Solution: choosing among crystals that contain platinum by density

Here the candidates are 12 crystals that contain platinum, and the target is a density of 6.5 g/cm³ within 0.3 g/cm³. We compute it with PBEsol in VASP for one crystal at a time. The mean atomic mass is already known for every candidate and is listed below.

\begin{tabular}{lrr}
\hline
candidate & structure & mean atomic mass (u) \\
\hline
Sr4PtO6 & R-3c & 58.3 \\
YZnPt & I4mm & 116.5 \\
MnPtSb & P4\_2/mmc & 123.9 \\
PtBiSe & P2\_13 & 161.0 \\
Pt2TeSe & P4/mmm & 149.2 \\
ScPt5 & P6/mmm & 170.1 \\
AgPt3B & P6/mmm & 140.8 \\
CoPd4PtGe3 & Pm & 99.7 \\
PtMoSi & I4mm & 106.4 \\
CoPt3Si4 & P2\_1/m & 94.6 \\
ScNi4Pt & Cmmm & 79.1 \\
PtRu2 & P-3m1 & 132.4 \\
\hline
\end{tabular}

Earlier results for crystals that contain platinum show that those with a higher mean atomic mass mostly have a higher density. We use this to decide which candidate to try next.

The first candidate is PtBiSe, and its density comes out as 12.0 g/cm³.

That is too high, so the next candidate has a lower mean atomic mass: CoPd4PtGe3, with 99.7 u. It gives 11.6 g/cm³.

The value exceeds the target, so Sr4PtO6, with a lower mean atomic mass of 58.3 u, comes next and gives 6.6 g/cm³.

We have found the crystal we were looking for, after three runs.